The question is at which share of Al replaced by Ga the band gap of Al2O3 (R-3) reaches 5.39 eV, within 0.20 eV. I answered it with PBEsol calculations in GPAW. Structural relaxation was done separately, with PBE, before any of these values were calculated. Only 0, 25, 50, 75 and 100 % are available as settings for the runs, so intermediate values can't be checked directly.

Starting at 75 %, the result is 2.75 eV.
The value is below the target, but a single run doesn't show the direction. A second run at 100 % gives 2.21 eV.
Since the step went the wrong way, I tried 25 % on the other side instead, which gives 4.32 eV.
Still not there, though the change went the right way. The next run, at 0 %, gives 5.48 eV.
That's within the tolerance, so the search is done.